Among 10 crystals that contain tin, a crystal with a volume per atom of 21.30 Å³ (tolerance 0.60 Å³) was sought. Each candidate was calculated in turn with PBE in VASP. The mean atomic mass was known for each candidate in advance:

```
candidate,structure,mean atomic mass (u)
SrZnSn2O6,P4/mmm,48.64
Zr2SiSnO8,I-4m2,38.10
FeWSn2,P2_1,119.28
ZrHfGeSnO8,I-4,49.09
KScHfSnO6,Pm,47.72
Sc2Al2Sn,P4/mbm,52.52
Y2CoRh2Sn5,Cmc2_1,103.61
Sn4Se3S,P4/mmm,92.98
SnPbO3,C2/m,74.78
Rb2SnI6,Fm-3m,116.78
```

The choice was guided by earlier results for crystals that contain tin, among which a higher mean atomic mass mostly went with a larger volume per atom.

A first calculation for Zr2SiSnO8 returned 12.42 Å³. With the result too low, the search moved to a higher mean atomic mass: Sc2Al2Sn (52.52 u), which gave 20.90 Å³. The requirement was met, and no further crystals were examined.